**Screening crystals that contain strontium for a target refractive index at 589 nm with excitons**

Candidates: 9 crystals that contain strontium. Target refractive index at 589 nm with excitons 1.97 ± 0.02. One calculation per candidate, G0W0+BSE, VASP 6.6.1. Input structures: relaxed with r2SCAN. Candidates with their known mean atomic mass:

```
candidate	mean atomic mass (u)
SrTiO3 (R3c)	36.70
SrTiO3 (I4/mcm)	36.70
BaSrZr2O6 (I-42m)	50.34
Sr3HfSnO7 (I4mm)	56.00
SrZrO3 (I4/mcm)	45.37
SrO2 (Cmcm)	39.87
SrHfO3 (I4/mcm)	62.82
SrWO4 (I4_1/a)	55.91
Sr2TaAlO6 (Fm-3m)	47.92
```

For crystals that contain strontium, earlier results give a trend: where the mean atomic mass is higher, the refractive index at 589 nm with excitons is mostly lower. The choice of candidates follows this. Began with Sr2TaAlO6, which gives 2.03. Too high, so the search moves to a higher mean atomic mass. BaSrZr2O6, with 50.34 u, gives 2.19. Away from the target with BaSrZr2O6, contrary to what mean atomic mass suggested. Continuing the search. Because the result lies above the target, the choice falls on a crystal with a higher mean atomic mass, namely Sr3HfSnO7 (56.00 u). The calculated value is 2.03. Above target. The next candidate, SrHfO3, has a higher mean atomic mass of 62.82 u and returns 1.98. Accepted as the crystal looked for. Total: four runs.